Screening crystals that contain hafnium for volume per atom

The aim is a crystal among 8 crystals that contain hafnium whose volume per atom is 20.93 Å³, within 0.50 Å³. The volume per atom is obtained with PET-OMat-S+D3(BJ) in UPET 0.3.1 for one candidate after another.

Below, each candidate is listed with its known mean atomic mass.

```
candidate          mean atomic mass (u)
HfSn3O8 (P-4m2)                      55
Hf5Se8S2 (P-3m1)                    106
ZrHf3S8 (P2/m)                       74
ZrHf2Se6 (P-31m)                    102
HfPtS4 (P2/m)                        84
HfSi4GeN8 (Pm)                       34
Hf2BrN2Cl (R3m)                      83
Ba4ZrHf3S12 (P-1)                    78
```

The choice among crystals that contain hafnium is guided by earlier results. Within crystals that contain hafnium, a higher mean atomic mass mostly comes with a larger volume per atom. A first calculation for Hf2BrN2Cl yields 17.52 Å³. The result falls short of the target. ZrHf2Se6, whose mean atomic mass is higher at 102 u, follows and gives 24.31 Å³. The last two results, joined by a straight line, point to a mean atomic mass of about 93 u. HfPtS4, at 84 u, is the closest left and gives 19.87 Å³. The results so far and the rule guiding the search place the wanted crystal at a mean atomic mass between 84 u and 102 u. No untried candidate falls in this range. The closest result was that of HfPtS4, at 19.87 Å³.